Which of the crystals of three elements meets the effective electron mass requirement

Among 14 crystals of three elements, we look for one whose effective electron mass equals 0.190 mₑ within 0.020 mₑ. GPAW 26.7.0 calculates the effective electron mass at the LDA level for one candidate at a time. The crystal structures come from an earlier relaxation with r2SCAN. We already know the minimum direct gap of each candidate from earlier calculations, listed here.

```
candidate         structure  minimum direct gap (eV)
Al2InSb3               Imm2                    0.587
Be5CdTe6               P31m                    2.297
MgSiAs2               I-42d                    1.186
SrSnO3     cubic perovskite                    2.088
Ga2CdSe4                I-4                    1.273
AlBN2                Pca2_1                    4.515
YAgO2                  R-3m                    3.035
CsPbF3                  R3c                    3.382
ZrSiC2                  R3m                    0.969
SiGeO4                F-43m                    4.341
PbHCl                P4/nmm                    2.122
SrGe2O5                 P-1                    2.370
LuAl3O6                  R3                    5.089
TaTl3O4               I-43m                    2.724
```

The choice draws on earlier results for crystals of three elements: where the minimum direct gap is larger, the effective electron mass is mostly larger as well.

Starting with PbHCl, we obtain 0.235 mₑ. Above target. Next comes SrSnO3, with a smaller minimum direct gap (2.088 eV), and the result is 0.197 mₑ. This crystal fits the target of 0.190 mₑ, and the search stops here.